Tuning the density of states near the Fermi level of Ti3O (P312) by biaxial strain in the (0001) plane

Target: density of states near the Fermi level of 2.67 states/eV per atom for Ti3O (P312), within 0.01 states/eV per atom. Setting to vary: biaxial strain in the (0001) plane. Calculations with GFN1-xTB in tblite 0.8.0. Structures were relaxed beforehand with a different method, PBEsol. Settings are limited to -2, -1, 0, +1 and +2 %. Other values cannot be run.

Initial setting 0 %. Got 2.61 states/eV per atom. Under the target. A second setting is needed, -1 %. Result is 2.57 states/eV per atom. Direction was wrong. Other side, +2 %, gives 2.72 states/eV per atom. From a straight line through the last two results: about +1.0 %. Nearest setting, +1 %, gives 2.67 states/eV per atom. This is within the tolerance of the target. The search ends.